The aim of this series of runs is to find the pressure at which the density of Si5Ge2Sn (P3m1) reaches 3.995 g/cm³, within 0.010 g/cm³. Each run is an LDA calculation in CP2K 2026.2. The settings available for runs are 0, 2, 4 and 6 GPa, and each run uses exactly one of them.

The first run, at 0 GPa, gives 3.903 g/cm³. The value so far was too low, and since pressure raises the density, the search moved to 4 GPa, which gave 4.084 g/cm³. According to a linear estimate based on the last two runs, the target is reached at about 2.0 GPa. The nearest available setting is 2 GPa, where the result is 3.997 g/cm³. The target is reached at 2 GPa, with 3.997 g/cm³. This took three runs in all.